Among 13 zirconium vacancies, which one has a defect formation energy of 3.9 eV, within 0.3 eV? To answer this, we calculate the defect formation energy with PBE in VASP, one candidate after another. Earlier calculations give the outward shift of the neighbours for every candidate. The following table lists them.

| candidate | crystal structure | defect | mean outward shift of neighbours (Å) |
|---|---|---|---|
| ZrHfH4 | C2/m | Zr vacancy, cell of 23 atoms | 0.01 |
| ZrTiPt2Si4 | Pm | Zr vacancy, cell of 31 atoms | -0.16 |
| Zr4Al3 | P6/mmm | Zr vacancy (8-fold site), cell of 27 atoms | -0.08 |
| Zr2CS | P6_3/mmc | Zr vacancy, cell of 31 atoms | 0.12 |
| ZrTa2Si6 | C222 | Zr vacancy, cell of 35 atoms | -0.11 |
| Zr3Ti2C5 | C2/m | Zr vacancy (site 1 of 2), cell of 29 atoms | 0.08 |
| ZrTiH2 | Pmmm | Zr vacancy, cell of 31 atoms | -0.19 |
| ZrTa2C3 | Pmmn | Zr vacancy, cell of 23 atoms | 0.06 |
| Zr6Ga2Pt | P-62m | Zr vacancy (14-fold site), cell of 26 atoms | -0.20 |
| ZrHf2CN2 | P-3m1 | Zr vacancy, cell of 23 atoms | 0.09 |
| ZrPtSi | Pnma | Zr vacancy, cell of 23 atoms | -0.03 |
| BaZrO3 | cubic perovskite | Zr vacancy, cell of 39 atoms | 0.11 |
| ZrAlB4 | Pmmm | Zr vacancy, cell of 23 atoms | -0.02 |

Earlier results suggest a rule that holds for zirconium vacancies. Where the outward shift of the neighbours is larger, the defect formation energy is mostly higher as well. We follow this rule in choosing candidates.

The first candidate is the Zr vacancy in Zr3Ti2C5. Its defect formation energy comes out as 8.7 eV. The value is too high. A smaller outward shift of the neighbours is called for, so the Zr vacancy in Zr4Al3 comes next (-0.08 Å). The result is 1.5 eV. On a linear estimate, the target corresponds to an outward shift of the neighbours of about -0.03 Å. The nearest remaining candidate is the Zr vacancy in ZrPtSi, with an outward shift of the neighbours of -0.03 Å. It yields 3.8 eV. With this result the target is met. The search ends here.